The question is which of 12 crystals that contain cadmium has a formation energy of -0.350 eV/atom, within 0.060 eV/atom. Candidates were calculated one after another with optB88-vdW using SIESTA.

Earlier calculations have provided the volume per atom for each candidate. These values are given below.

```
candidate            volume per atom (Å³)
Mg4CdSe2S3 (R3m)                    25.24
La2Cd3Pt3 (Amm2)                    22.78
CdTe (wurtzite)                     36.46
ZnCdO2 (I4_1/amd)                   11.71
CdS (rock salt)                     20.90
Cd2AsCl (R3m)                       29.04
ZnCdSn2O4 (P4/mmm)                  14.57
CdSnS2 (P-6m2)                      31.17
MgZn2CdO4 (Pm)                      13.19
Mg2Cd3O5 (Imm2)                     14.86
Zn2CdGeSn2O8 (C2/m)                 13.35
Ca2ZnCdO4 (P4/mmm)                  12.95
```

For crystals that contain cadmium, earlier results indicate that the formation energy is mostly higher where the volume per atom is larger. This was taken into account when the candidates were chosen.

A value of -1.992 eV/atom was obtained for the first candidate, MgZn2CdO4. A crystal with a larger volume per atom was needed after this low value, and CdSnS2, at 31.17 Å³, was calculated, giving -0.460 eV/atom. This result is too low, so a candidate with a larger volume per atom was taken next: CdTe, with a volume per atom of 36.46 Å³. It gave -0.381 eV/atom. With -0.381 eV/atom, CdTe lies within the tolerance of the target. The search required three runs.